The target is a band gap of 2.84 eV for Au2S (Pn-3m), with a tolerance of 0.02 eV. We vary the pressure and calculate each setting with HSE06 in VASP 6.6.1. All structures used here were first relaxed with PBEsol. For this question the available settings are 0, 1.5, 3 and 6 GPa. Intermediate values cannot be run.

The first run, at 0 GPa, gives 2.93 eV. Because the first run already sat at the end of the range and came out too high, every remaining setting lies on one side of it. We therefore continued with 1.5 GPa and obtained 2.84 eV. This is within the tolerance, so the search ends here.